Our question is which of 14 crystals that contain aluminium has a mean nearest-neighbour distance equal to 1.87 Å, within a tolerance of 0.04 Å. We answer it by calculating one candidate at a time, with AM05 in SIESTA.

Before we begin, we collect the known values of mean atomic mass for all candidates in a table.

| candidate | mean atomic mass (u) |
|---|---|
| KAlSiO4 (P31c) | 23 |
| Al2Ga5InSb2P6 (Pm) | 59 |
| GaAl3As4 (Cm) | 56 |
| NaAlCd2Te4 (I-42m) | 98 |
| Al2In3N5 (I-4m2) | 47 |
| AlGa2SbAs2 (P1) | 73 |
| Al3Cu (I4/mmm) | 36 |
| AlGa3In2N6 (Cm) | 46 |
| AlIn2SbN2 (Imm2) | 68 |
| LaAlO3 (I4/mcm) | 43 |
| YScAl2O6 (R3) | 28 |
| AlGaCu2O4 (P-3m1) | 36 |
| Al2GaBN4 (I-42m) | 24 |
| Al2O3 (C2/m) | 20 |

Among crystals that contain aluminium, a higher mean atomic mass has mostly gone together with a larger mean nearest-neighbour distance in earlier results. This helps us decide which candidate to try next. A first calculation is made for Al3Cu. The result is 2.74 Å. Since the value is too high, the next candidate should have a lower mean atomic mass. We take Al2O3 (20 u) and find 1.80 Å. If we draw a straight line through the last two results, we expect the target near a mean atomic mass of 21 u. The closest remaining crystal is KAlSiO4 (23 u), which yields 1.84 Å. This crystal meets the target within the tolerance, which concludes the search.